This memo describes a search for the biaxial strain in the (0001) plane at which Hf2Se3S (P-3m1) has a strain normal to the plane of -1.1 %, within 0.2 %. Each run is a calculation with CHGNet 0.3.0+D3(BJ) in the chgnet package. The available settings are limited to -2, -1, +1 and +2 %, and no runs are possible between or beyond them.

Starting at +2 %, the calculation gives -1.9 %. With the result too low, the choice of the next setting follows from the fact that a crystal that is stretched in a plane usually gets thinner across it. Running -1 % gives 1.1 %.

From the last two runs, a linear estimate places the target near +1.2 %. The run at +1 %, the nearest available setting, gives -1.0 %. This meets the tolerance, and no further runs are needed.